We go through 9 crystals of space group Pm-3m that contain bromine one at a time, computing the Grüneisen parameter with PBEsol in Quantum ESPRESSO 7.5, until one lands within 0.006 of 2.043.

The formation energies of the candidates come from earlier calculations and are listed below.

| candidate | formation energy (eV/atom) |
|---|---|
| Rb4Br3Cl | -1.894 |
| CsK3Br4 | -1.848 |
| Cs3RbBr4 | -1.898 |
| Na4IBr3 | -1.599 |
| Na4I3Br | -1.471 |
| Rb4I3Br | -1.693 |
| CsRb3Br4 | -1.873 |
| Rb4BrCl3 | -1.956 |
| Rb4IBr3 | -1.801 |

Within crystals of space group Pm-3m that contain bromine, earlier results show that a higher formation energy mostly means a larger Grüneisen parameter. The search relies on this rule for these crystals only. Rb4BrCl3 goes first, with a Grüneisen parameter of 1.654. Below target, so a higher formation energy is next: Na4I3Br (-1.471 eV/atom) gives 2.040. The result meets the target of 2.043, so this crystal is the answer.